This search concerns AlGaIn2P4 (R3m): which pressure gives a minimum direct gap of 0.827 eV, within 0.008 eV? Each run is an LDA calculation in CP2K 2026.2. The settings available for the runs are 0, 1, 2 and 3 GPa, and no others.

Run one is at 0 GPa. It gives 0.763 eV. The value from the first run, made at the extreme setting, is too low. With only one direction left, we take 2 GPa next. The result is 0.851 eV. A linear estimate based on the last two runs gives 1.5 GPa. Next is 1 GPa, the closest available setting, with a result of 0.809 eV. The target of 0.827 eV lies between the results for 1 GPa and 2 GPa, which are neighbouring settings, but neither result is within the tolerance. The closest is 1 GPa, with 0.809 eV. A straight line between the two results reaches the target at about 1.4 GPa.